At what biaxial strain in the (0001) plane does the density of ScZnAlO4 (R3m) reach 4.479 g/cm³, to within 0.008 g/cm³? We answer this with calculations using rigid-ion Morse in LAMMPS 22 Jul 2025. We are restricted to the settings -3.6, -2.4, -1.2 and 0 %, since runs are possible at these and at no others.

At -2.4 % the calculation gives 4.590 g/cm³. As the current value is too high and stretching a crystal usually lowers its density, the search moves to -1.2 %. This gives 4.535 g/cm³. A linear estimate from the last two runs puts the target at roughly 0.0 %. The nearest setting we can use is 0 %, and there the result is 4.483 g/cm³. The value is now close enough to 4.479 g/cm³, and no further runs are needed.